Using PBEsol in VASP, the lattice parameter a is calculated for candidates from a set of 15 crystals with the cubic perovskite structure that contain fluorine, one after another, until one reaches 4.0661 Å within 0.0200 Å. Before the search, the mean atomic mass of all candidates is known. The values are given below.

| candidate | mean atomic mass (u) |
|---|---|
| KVF3 | 29.41 |
| RbCdF3 | 50.97 |
| LiPbF3 | 54.23 |
| RbMgF3 | 33.35 |
| BaAgF3 | 60.44 |
| TlSnF3 | 76.02 |
| RbCoF3 | 40.28 |
| NaMnF3 | 26.98 |
| TaClF3 | 54.68 |
| ZnTlF3 | 65.35 |
| NaMgF3 | 20.86 |
| NaZnF3 | 29.07 |
| KCoF3 | 31.01 |
| BaCuF3 | 51.57 |
| CsMoF3 | 57.17 |

Earlier results for crystals with the cubic perovskite structure that contain fluorine show that those with a higher mean atomic mass mostly have a larger lattice parameter a. This guides the choice of candidates.

The first candidate is NaMgF3, whose lattice parameter a comes out as 3.8981 Å. The value falls short of the target. The next choice is RbMgF3, which has a higher mean atomic mass of 33.35 u, and the calculation gives 4.0549 Å. That result is within the tolerance, so this is the crystal that was sought.